**Finding the pressure at which W (bcc) reaches a target lattice parameter a**

This section seeks the pressure that brings the lattice parameter a of W (bcc) to 3.17 Å, within 0.01 Å. The calculations are done with PBE in VASP. Within this work, runs are possible at 0, 5, 10 and 20 GPa and at no other settings.

The first run, at 0 GPa, gives 3.19 Å.

It is known that pressure usually shortens the lattice parameters. With the present value too high, the next run therefore uses 5 GPa, which yields 3.17 Å. Here the tolerance is met, and the search stops after two runs in total.